The question is this. Which of 15 crystals with the cubic perovskite structure that contain oxygen has a transverse speed of sound of 4.1 km/s, within 0.1 km/s? The transverse speed of sound is calculated for one candidate at a time, with LDA in SIESTA.

For each candidate, the volume per atom has already been calculated. We collect these values here.

```
candidate,volume per atom (Å³)
CaNbO3,12.382
BaSiO3,10.607
KTaO3,12.306
LiTaO3,11.833
CsSbO3,14.131
SrGeO3,10.925
CaTiO3,11.062
BaNbO3,13.307
BaMoO3,12.712
SrZrO3,13.777
TaAgO3,12.009
SrNbO3,12.731
TiBiO3,11.885
NbPbO3,12.972
SrTiO3,11.474
```

For crystals with the cubic perovskite structure that contain oxygen, earlier results indicate that the volume per atom and the transverse speed of sound tend to move in opposite directions. This informs which candidate to try.

1. We begin with TiBiO3. The result is 2.5 km/s.
2. Too low. We move to a smaller volume per atom and select BaSiO3, with 10.607 Å³. There the value is 4.7 km/s.
3. A straight line through the last two results puts the target at a volume per atom of about 10.956 Å³. Of the remaining candidates, SrGeO3 comes nearest, at 10.925 Å³. It gives 4.7 km/s.
4. This is too high. The next candidate should have a larger volume per atom. We take SrTiO3, with a volume per atom of 11.474 Å³. It gives 4.9 km/s.
5. Contrary to the guide, SrTiO3 took us further from the target. Evidently the volume per atom does not decide everything. We go on. Since the value is too high, a candidate with a larger volume per atom is chosen, namely LiTaO3 (11.833 Å³). The calculation gives 4.2 km/s.

The search is complete after five runs. This is the crystal sought.